Which of 10 crystals with the rock-salt structure has a maximum zone-centre phonon frequency without LO shift of 294 cm⁻¹, to within 7 cm⁻¹? We calculate the maximum zone-centre phonon frequency without LO shift with r2SCAN+rVV10 in VASP 6.6.1, one candidate at a time. The following table collects the mean nearest-neighbour distance of the candidates, as found in earlier calculations.

```
candidate  mean nearest-neighbour distance (Å)
ScP                                      2.654
ZrAs                                     2.724
ScSb                                     2.936
SnP                                      2.768
HgS                                      2.752
ScAs                                     2.733
ScN                                      2.250
ScBi                                     2.999
InN                                      2.323
TiN                                      2.116
```

We choose with a rule drawn from earlier results for crystals with the rock-salt structure: a larger mean nearest-neighbour distance mostly means a lower maximum zone-centre phonon frequency without LO shift.

We calculate HgS first and obtain 136 cm⁻¹.

Since this falls short, we choose a candidate with a smaller mean nearest-neighbour distance, namely InN (2.323 Å). Its result is 297 cm⁻¹.

That matches 294 cm⁻¹ within the tolerance, so this crystal is the one sought, found after two runs.